The pressure is sought at which the lattice parameter c of Cd2AsCl (P3m1) comes to 6.504 Å, to within 0.060 Å. Runs use PBE+D3(BJ) with CP2K. Calculations are available only at 0, 1.5, 3, 4.5 and 6 GPa.

A first calculation at 4.5 GPa yields 5.504 Å. The value so far is too low. Since pressure usually shortens the lattice parameters, the next run uses 3 GPa, which gives 5.543 Å.

The change was in the right direction but too small. A run further on, at 1.5 GPa, gives 6.474 Å. This value is close enough to 6.504 Å, so no further runs are needed. Total: three runs.